**Matching a desired ionisation energy within a set of films that contain tin**

Which of 8 films that contain tin reaches an ionisation energy of 4.62 eV, within 0.08 eV? To answer this, I computed the ionisation energy of one candidate at a time with rev-vdW-DF2 in VASP. I took the crystal structures from earlier relaxations performed with PBE. Table 1 lists the band gap of each candidate, taken from earlier calculations.

```
candidate        crystal structure                     film  band gap (eV)
Mg2TiSnO6(0001)                  –   9 Å, Sn at the surface           1.96
SiGe2Sn(11-20)                 R3m          4.2 Å, H-capped           1.71
TiSnO4(010)                   Cmmm                   10.1 Å           1.47
SnS(110)                      Pnma                    7.6 Å           1.07
SnSiO4(100)                 Pmn2_1                    9.0 Å           0.28
SiGe4Sn(11-20)                P3m1          6.2 Å, H-capped           1.07
Ge2SnTe3(11-20)                  –  13 Å, Sn at the surface           0.16
GeSn(110)              zinc blende         11.0 Å, H-capped           0.24
```

The choice of candidates was guided by earlier results for films that contain tin, in which a larger band gap was mostly accompanied by a higher ionisation energy.

I started the search with SnS(110), whose ionisation energy came out as 5.34 eV. The value exceeds the target. I therefore chose a candidate with a smaller band gap, namely SnSiO4(100) (0.28 eV), and obtained 6.58 eV. With SnSiO4(100), the value went the wrong way, despite the rule of thumb. I conclude that the band gap is not all that counts, and I continued with the remaining candidates. Since the result is above the target, the next candidate was Ge2SnTe3(11-20), with a smaller band gap of 0.16 eV. This gave 4.29 eV. A linear estimate from the last two results places the target near a band gap of 0.18 eV. The nearest remaining candidate is GeSn(110), with 0.24 eV, which gave 4.62 eV. This agrees with 4.62 eV within the tolerance, so no further candidates needed to be examined.